## Pd2PbO3 (Cmmm): lattice parameter c against pressure

The target is a lattice parameter c of 3.431 Å for Pd2PbO3 (Cmmm), within 0.030 Å. The setting to vary is the pressure. Each run uses r2SCAN in VASP 6.6.1. The choice of setting is limited to 0, 4, 8 and 12 GPa.

Start at 0 GPa. The result is 3.522 Å.
The value so far is too high. We know that pressure usually shortens the lattice parameters. So the next setting is 8 GPa. It gives 3.254 Å.
From the last two runs, a straight line puts the target at about 2.7 GPa. The nearest setting is 4 GPa. There we get 3.381 Å.
No available setting hits 3.431 Å. It lies between the results for 0 GPa and 4 GPa, and both are outside the tolerance. The best is 4 GPa, with 3.381 Å. A straight line between the two results gives about 2.6 GPa.